The question is at which biaxial strain in the (001) plane the volume per atom of Pr2CuO4 (I4/mmm) reaches 13.52 Å³, within 0.02 Å³. I answered it with PBE calculations in VASP. For reference, the setup only allows runs at -1, -0.5, 0, +0.5 and +1 %.

First run: 0 %, giving 13.43 Å³. As the value is too low and stretching a crystal usually gives it more volume, the search shifts to +1 %. That run gave 13.62 Å³. From the last two runs, a linear estimate gives about +0.47 %. The next run is at +0.5 %, the closest setting available, and it gives 13.53 Å³. That's within the tolerance, so the search is done.

All of the runs mentioned so far are collected here, oldest first:

| strain (%) | volume per atom (Å³) |
|---|---|
| 0 | 13.43 |
| 1 | 13.62 |
| 0.5 | 13.53 |